# Tuning the density of Ge3N4 (I-43d) by share of Ge replaced by Si

This entry seeks the share of Ge replaced by Si at which Ge3N4 (I-43d) has a density of 4.564 g/cm³. A deviation of 0.100 g/cm³ is accepted. The runs use MACE-MPA-0 in MACE 0.3.16. Runs are available only at the following settings: 0, 33.3, 50, 83.3 and 100 %.

A first calculation at 0 % yields 5.514 g/cm³. The opening run used the extreme setting at one end. Its value lay above the target. The remaining candidates all lie on one side of it. Of these, 50 % comes next. It yields 4.582 g/cm³. This is close enough to the target. No further runs are needed.